For Nb4Se5S3 (P3m1), the question is which biaxial strain in the (0001) plane yields a strain normal to the plane of -0.945 %, within 0.100 %. The answer is sought through PBE+D3(BJ) calculations performed with VASP 6.6.1. Calculations are available only at the following settings: -3, -1.5, +1.5 and +3 %.

The run at +3 % returns -1.335 %. At this stage the result is too low. It is known that a crystal that is stretched in a plane usually gets thinner across it. The search therefore moves to +1.5 %, where the value is -0.596 %. The results for the adjacent settings +1.5 % and +3 % enclose the target of -0.945 %, yet both lie outside the tolerance. The search thus ends without a match. The better of the two is +1.5 %, at -0.596 %. Linear interpolation between the results indicates a crossing at about +2.2 %.